## Density of Ta2Nb3N5 (P-6m2) as a function of biaxial strain in the (0001) plane

The question is at which biaxial strain in the (0001) plane the density of Ta2Nb3N5 (P-6m2) reaches 10.955 g/cm³, within 0.020 g/cm³. I answered it with PET-OMat-S calculations in UPET. At the moment the only settings I can compute are -2.25, -1.5, -0.75 and 0 %.

Starting at 0 %, I got 10.688 g/cm³. The current value is too low. The relevant fact here is that stretching a crystal usually lowers its density. Following it, the next setting is -0.75 %. That run gives 10.821 g/cm³. A linear estimate through the last two runs points to about -1.51 %. -1.5 % is the nearest setting available, and it gives 10.951 g/cm³. That is close enough to the target of 10.955 g/cm³, and I stopped there.